### Locating a specified lattice parameter a among crystals with the rock-salt structure that contain sulfur

The search covers 9 crystals with the rock-salt structure that contain sulfur and stops at one whose lattice parameter a is 5.33 Å, within 0.03 Å. Calculations use rev-vdW-DF2 in Quantum ESPRESSO, one candidate per run. Each candidate's mean atomic mass is available in advance and appears in the table below.

| candidate | mean atomic mass (u) |
|---|---|
| SnS | 75 |
| MgS | 28 |
| HgS | 116 |
| PbS | 120 |
| ZnS | 49 |
| AsS | 53 |
| CdS | 72 |
| GeS | 52 |
| HS | 17 |

Among crystals with the rock-salt structure that contain sulfur, a higher mean atomic mass mostly goes with a larger lattice parameter a, according to earlier results. This guides the choice of candidates. For CdS, the first candidate, the result is 5.45 Å. Since the value is above the target, a crystal with a lower mean atomic mass is chosen next. This is AsS, at 53 u, and it gives 5.35 Å. This crystal is the one that was looked for, and the search ends after two runs.